# A target maximum zone-centre phonon frequency without LO shift among crystals of space group P4/mmm that contain selenium

This entry looks for a maximum zone-centre phonon frequency without LO shift of 172.5 cm⁻¹, to within 10.0 cm⁻¹, among 11 crystals of space group P4/mmm that contain selenium, calculating one candidate at a time with PBE in VASP. From earlier runs, the mean nearest-neighbour distance of each candidate is as follows.

```
candidate   mean nearest-neighbour distance (Å)
GaInTeSe                                   2.90
CaTiSeO2                                   2.26
WSeO2                                      2.06
Ge2SeS                                     2.78
NaBiSe2                                    2.90
Cd2SeS                                     2.82
GaAuTeSe                                   2.83
Pb6TeSe2S3                                 3.03
Li4PbSe2I2                                 2.70
Pb2TeSe                                    3.20
GaTlSeS                                    2.81
```

Guiding the choice: in earlier results for crystals of space group P4/mmm that contain selenium, those with a larger mean nearest-neighbour distance mostly had a lower maximum zone-centre phonon frequency without LO shift.

1. A first calculation on Cd2SeS returns 183.9 cm⁻¹.
2. The result lies above the target, so the search moves to a larger mean nearest-neighbour distance. GaAuTeSe, at 2.83 Å, gives 172.2 cm⁻¹.

Close enough to 172.5 cm⁻¹. This crystal is the one, found after two runs.